# Screening point defects in crystals that contain molybdenum for a target change in volume per atom

Which of 12 point defects in crystals that contain molybdenum has a change in volume per atom of -0.50 %, to within 0.10 %? We calculate the change in volume per atom with SevenNet-l3i5+D3(BJ) in SevenNet, one candidate at a time. For each candidate, the table lists the distance to the site's neighbours from earlier calculations.

```
candidate   crystal structure                      defect  mean distance to neighbours (Å)
Mo4Te3Se5                P3m1  Sb-doped, cell of 36 atoms                            2.719
WMoSe2S2                P-6m2  As-doped, cell of 24 atoms                            2.521
WMoSe4                  P-3m1   V-doped, cell of 36 atoms                            2.472
Mo4Te4Se3S               P3m1  Bi-doped, cell of 36 atoms                            2.887
MoSe2                P6_3/mmc   S-doped, cell of 24 atoms                            2.428
WMo3S8                   Pmm2  Sb-doped, cell of 24 atoms                            2.719
Mo2TeS3                  P3m1  Se-doped, cell of 24 atoms                            2.540
MoSeS                      Cm  Cr-doped, cell of 24 atoms                            2.404
WMo3Se5S3                P3m1                    6.67% As                            2.543
W2Mo2Se3S5               P3m1  Sb-doped, cell of 36 atoms                            2.695
Mo2TeSe3                 Pmm2                    8.33% As                            2.547
Mo2Se3S                  P3m1  Bi-doped, cell of 24 atoms                            2.771
```

Among point defects in crystals that contain molybdenum, a larger distance to the site's neighbours has mostly gone together with a larger change in volume per atom in earlier results, and this guides our choice.

The first candidate is Se-doped Mo2TeS3, and its change in volume per atom comes out as -0.86 %. Too low, then, and so the next candidate should have a larger distance to the site's neighbours. We take Mo2TeSe3 with 8.33% As (2.547 Å) and find -0.60 %. The search is finished, since this crystal comes close enough to -0.50 %. It took two runs.